# Finding the strain along [110] under uniaxial stress that gives SnO2 (Fd-3m) a chosen volume per atom

Our task is to find the strain along [110] under uniaxial stress at which SnO2 (Fd-3m) has a volume per atom of 14.697 Å³, within 0.020 Å³. Calculations with PBEsol, run in VASP 6.6.1, will answer it. We can carry out runs at -3.6, -2.4, -1.2 and 0 % and at no other settings.

At 0 %, the starting point, the result is 14.934 Å³. So far the value is too high. Physics gives a clear hint here: stretching a crystal usually gives it more volume. Following that hint, we move to -2.4 % and obtain 14.738 Å³. Since we are closer but not yet there, the next run goes further, to -3.6 %. It gives 14.637 Å³. The search ends without a match. Of the two neighbouring settings -3.6 % and -2.4 %, whose results enclose 14.697 Å³, -2.4 % comes closest with 14.738 Å³, though still outside the tolerance. If we draw a straight line between the two results, it meets the target at about -2.9 %.

Here are all the runs from this section, arranged in the order in which they were performed.

| strain (%) | volume per atom (Å³) |
|---|---|
| 0 | 14.934 |
| -2.4 | 14.738 |
| -3.6 | 14.637 |